The goal is a bulk modulus of 184 GPa, within 4 GPa. The candidates are 9 crystals that contain oxygen. We compute them one by one using SevenNet-0+D3(BJ) in SevenNet 0.13.0.

Earlier calculations already give the volume per atom for each candidate. The table shows them.

```
candidate    structure  volume per atom (Å³)
HfGeO4            C2/m                12.891
ScAlCu2O4         C2/m                11.351
ZrSn2PbO8         Cmm2                13.046
LiTa2CuO6          R-3                10.923
TiSi3Sn2O12         P2                15.073
LiTa2AuO6           R3                11.703
Ca3Ga2Cl2O5     I4/mmm                14.018
BaSi2O5           C2/m                11.297
AlGaIn2O6           R3                11.034
```

Earlier results give us a hint for crystals that contain oxygen. Those with a larger volume per atom mostly have a lower bulk modulus. We let this guide the choice.

We calculate ScAlCu2O4 first and get 143 GPa. Too low. We move to LiTa2CuO6, whose volume per atom is smaller at 10.923 Å³. That gives 181 GPa. This meets 184 GPa within the tolerance. So the search has found its crystal.